Calculations with PBEsol in the unnamed plane-wave code are used to answer one question: at which pressure does Th5Sb3 (P6_3/mcm) reach a volume per atom of 28.81 Å³, within 0.10 Å³? Runs can only be made at 0, 2, 4 and 8 GPa.

At 0 GPa, the starting point, the value comes out as 29.44 Å³.

Here the result is too high. Since pressure lowers the volume per atom, we can tell where to look rather than guess. The next run uses 4 GPa, and it yields 28.19 Å³.

Drawing a straight line through the last two results, we expect the target near 2.0 GPa. We run at 2 GPa, the closest setting available, and obtain 28.78 Å³.

The result lies within the tolerance, so no further runs are needed.